The aim is to find, among 9 crystals that contain oxygen, one whose mean nearest-neighbour distance equals 2.1189 Å within 0.0200 Å. Candidates are calculated one at a time with PET-OMAD-S, using UPET 0.3.1. The table below gives the known mean atomic mass for every candidate.

```
candidate,structure,mean atomic mass (u)
BaO,zinc blende,76.66
TiWO5,Pmc2_1,44.53
CO2,Fd-3m,14.67
PbTiO3,I4/m,60.61
W2SeO9,Cmmm,49.22
SiGeO4,P2_1/c,27.45
LaScO3,P-6m2,46.37
TaVO5,Cmmm,44.56
Li3NbO4,I-43m,22.22
```

Among crystals that contain oxygen, a higher mean atomic mass mostly goes with a larger mean nearest-neighbour distance, according to earlier results. The search uses this trend.

As the first candidate, CO2 has a mean nearest-neighbour distance of 1.3615 Å.

To raise the result, we select W2SeO9, with a higher mean atomic mass of 49.22 u. Its value is 1.8400 Å.

Linear estimation from the last two results points to a mean atomic mass of about 69.36 u. We take BaO, whose mean atomic mass of 76.66 u is the closest available, and obtain 2.5553 Å.

Drawing a straight line through the last two points gives a mean atomic mass of about 59.92 u for the target. PbTiO3, with 60.61 u, is the nearest of those left and gives 1.9133 Å.

No untried candidate has a mean atomic mass in the interval from 60.61 u to 76.66 u, which is where the results and the search rule locate the wanted crystal. The search therefore stops here. The nearest result was that of PbTiO3, 1.9133 Å.